**Choosing the biaxial strain in the (001) plane for a set density in NaPF6 (Fm-3m)**

This search looks for the biaxial strain in the (001) plane that gives NaPF6 (Fm-3m) a density of 2.31 g/cm³ ± 0.01 g/cm³. The runs are made with r2SCAN in VASP. Runs are possible only at 0, +1.5, +3 and +4.5 %.

The first run, at 0 %, gives 2.43 g/cm³.

So far the value is too high. It is known that stretching a crystal usually lowers its density. This points to +3 % as the next setting. The result is 2.30 g/cm³.

This is within the tolerance. The search ends.

Interpolation between the runs puts exactly 2.31 g/cm³ at about +2.77 %.